## A target band gap among crystals that contain gallium

Which of 12 crystals that contain gallium has a band gap of 0.7 eV, within 0.1 eV? We calculate the band gap for one candidate at a time, using HSE06 in VASP 6.6.1. These results rest on structures relaxed with r2SCAN, which is another method than the one used here. The mean atomic mass of every candidate is known beforehand and is shown below.

```json
[
  {"candidate": "MgGaInO4 (Imma)", "mean atomic mass (u)": 38.98},
  {"candidate": "Ga2O3 (R3m)", "mean atomic mass (u)": 37.49},
  {"candidate": "YGaN2 (C2/m)", "mean atomic mass (u)": 46.66},
  {"candidate": "Al7Ga2InSb6As4 (Pm)", "mean atomic mass (u)": 73.67},
  {"candidate": "GaIn3N4 (R-3m)", "mean atomic mass (u)": 58.78},
  {"candidate": "AlGaIn2SbP3 (Pmm2)", "mean atomic mass (u)": 67.63},
  {"candidate": "Y6Sc4GaInN12 (C2/m)", "mean atomic mass (u)": 44.41},
  {"candidate": "Al3Ga3AsP5 (P3m1)", "mean atomic mass (u)": 43.33},
  {"candidate": "AlGaIn2P4 (P-42m)", "mean atomic mass (u)": 56.28},
  {"candidate": "Al2GaInP4 (Amm2)", "mean atomic mass (u)": 45.30},
  {"candidate": "Ga2InSbAsP (Pmn2_1)", "mean atomic mass (u)": 80.32},
  {"candidate": "Ga2CuAsS2 (I-4m2)", "mean atomic mass (u)": 57.01}
]
```

For crystals that contain gallium, earlier results suggest a pattern. Where the mean atomic mass is higher, the band gap is mostly smaller. We let this guide the search.

We begin with Ga2CuAsS2. Its band gap comes out as 1.2 eV. The value is above the target. We therefore choose AlGaIn2SbP3, which has a higher mean atomic mass of 67.63 u, and obtain 1.0 eV. That is too high, so next we pick a crystal with a higher mean atomic mass: Al7Ga2InSb6As4, at 73.67 u. It gives 1.1 eV. The result for Al7Ga2InSb6As4 moved away from the target, against the rule of thumb. So the mean atomic mass is not all that matters. The search goes on. We are above the target, so the next crystal should have a higher mean atomic mass. Ga2InSbAsP fits, with 80.32 u, and gives 0.6 eV. That is close enough to 0.7 eV, and the search ends with this crystal.